# On the choice of strain along [0001] under uniaxial stress that gives CoSn (P6/mmm) a desired basal-plane Drude plasma energy

This section follows a search for the strain along [0001] under uniaxial stress that gives CoSn (P6/mmm) a basal-plane Drude plasma energy of 1.66 eV, within 0.03 eV, the basal-plane Drude plasma energy being calculated with PBEsol in the unnamed plane-wave code. Only the settings -3, -1.5, 0, +1.5 and +3 % are open to calculation, which means that the value in question has to be located within this fixed set.

We begin at 0 %, where the calculation gives 1.84 eV.

The value is above the target, and a single run leaves open which way to go. A further run is therefore made at −1.5 %, with the result 1.98 eV.

A straight line through the last two runs reaches the target at about +1.9 %. The nearest available setting is +1.5 %, which gives 1.67 eV.

This meets the target 1.66 eV within the tolerance, which concludes the search after three runs.